Problem: find the biaxial strain in the (010) plane for which the calculated in-plane stress of Sc4InN5 (Immm) lies within 0.600 GPa of 5.585 GPa. Method: PBE, in VASP 6.6.1. Only the following settings are available for runs: -1.6, -0.8, +0.8 and +1.6 %.

Starting at +0.8 %, we find 2.832 GPa.

Because more stretching needs more tensile stress, a result that is too low points toward +1.6 %. Running at +1.6 %, we obtain 5.364 GPa.

Since this is within the tolerance, the search is finished after two runs.